**Screening phosphorus-doped crystals by substitution energy**

Which of 16 phosphorus-doped crystals has a substitution energy of -0.623 eV, within 0.100 eV? The substitution energy is calculated with MACE-MPA-0 in MACE for one candidate at a time.

For each candidate the change in volume per atom is already known from earlier work of this kind and appears in the table that follows.

```
candidate    crystal structure                     defect  change in volume (%)
ZrNb3C4                   R-3m  P-doped, cell of 32 atoms                  2.16
Pd2Te2SeS                   Pm  P-doped, cell of 24 atoms                 -1.25
HfSeS                      R3m  P-doped, cell of 24 atoms                  0.14
Cd5Te4Se                    Cm  P-doped, cell of 30 atoms                 -2.33
HfTa2C3                   Immm  P-doped, cell of 30 atoms                  2.30
Cd2HgTeS2                 P3m1  P-doped, cell of 24 atoms                 -0.26
AlGa3In2N6                P3m1  P-doped, cell of 48 atoms                  2.98
Ag3BiTe4                  C2/m  P-doped, cell of 24 atoms                 -2.42
Hf2S                  P6_3/mmc  P-doped, cell of 24 atoms                  0.27
Zn4SiSnO8                F-43m  P-doped, cell of 56 atoms                  2.28
Cu2Sb                   P4/nmm  P-doped, cell of 24 atoms                 -2.51
AlGa4Sb5                    Cm  P-doped, cell of 30 atoms                 -2.46
SiGe               zinc blende  P-doped, cell of 32 atoms                 -0.69
SrAg4PbO4                   C2  P-doped, cell of 30 atoms                  3.39
Cd5Hg2Te6Se               Imm2  P-doped, cell of 28 atoms                 -2.56
Hf5Te4                    I4/m  P-doped, cell of 27 atoms                 -1.17
```

Since earlier results for phosphorus-doped crystals mostly pair a larger change in volume per atom with a higher substitution energy, the candidates are chosen accordingly. The first candidate is P-doped AlGa3In2N6, whose substitution energy comes out as 1.861 eV. The result is too high. The next candidate therefore has a smaller change in volume per atom: P-doped Hf5Te4, at -1.17 %, which gives -0.592 eV. It is thus the crystal that was looked for.